Take 15 films that contain iron. We're looking for a net spin moment per atom of 1.02 μB, to within 0.06 μB. We compute one candidate at a time, with PBEsol in the unnamed plane-wave code. Each candidate has a known density of states near the Fermi level from earlier calculations. They are listed below.

```
candidate,crystal structure,film,DOS within 0.2 eV of the Fermi level (states/eV per atom)
Mn2Fe3Co4Ni6(100),–,"11 Å, Mn at the surface",1.04
CaFe2As2(100),I4/mmm,7.9 Å,0.81
Fe3Pt(111),Cu3Au type,10.6 Å,1.24
FeCo6(11-20),R-3m,3.7 Å,1.30
MnFeNiPt(110),P4mm,5.7 Å,0.87
MnFe2Ni3B6(010),–,"9 Å, Mn at the surface",0.44
FeCoTe2(100),Imm2,5.9 Å,0.80
FeNi3(100),I4/mmm,3.5 Å,1.24
FeNi2Ru(001),–,"9 Å, Ru at the surface",1.29
MnFe2Co3Ni(100),–,"10 Å, Mn at the surface",1.19
Fe5Co2Ni3(110),P2/m,6.4 Å,1.02
FeGe(001),P2_13,4.6 Å,0.89
FeNi2(110),I4/mmm,3.5 Å,1.13
Fe2B(100),I4/mcm,10.0 Å,0.86
HfFe6Ge6(10-11),P6/mmm,11.3 Å,0.90
```

Here is a useful trend. Among films that contain iron, when the density of states near the Fermi level is higher, the net spin moment per atom is mostly larger too. Earlier results show this. We follow it.

1. Let's begin with FeNi3(100). We get 1.28 μB.
2. Above target. Next is FeNi2(110), whose density of states near the Fermi level is lower, at 1.13 states/eV per atom. We get 1.42 μB.
3. That's the wrong way for FeNi2(110), even though the rule of thumb said otherwise. So the density of states near the Fermi level isn't everything. The search goes on. As the result exceeds the target, the search moves to a lower density of states near the Fermi level. The next candidate, Fe5Co2Ni3(110) (1.02 states/eV per atom), yields 1.90 μB.
4. The result for Fe5Co2Ni3(110) moved away from the target. That goes against the rule of thumb. So the density of states near the Fermi level isn't all that counts. We keep going. With the value too high, the next candidate is FeCoTe2(100), with a lower density of states near the Fermi level (0.80 states/eV per atom). It yields 0.44 μB.
5. A linear estimate from the last two results says: density of states near the Fermi level near 0.89 states/eV per atom. The nearest candidate left is FeGe(001), with 0.89 states/eV per atom. Result: 1.02 μB.

This crystal fits. The search ends here.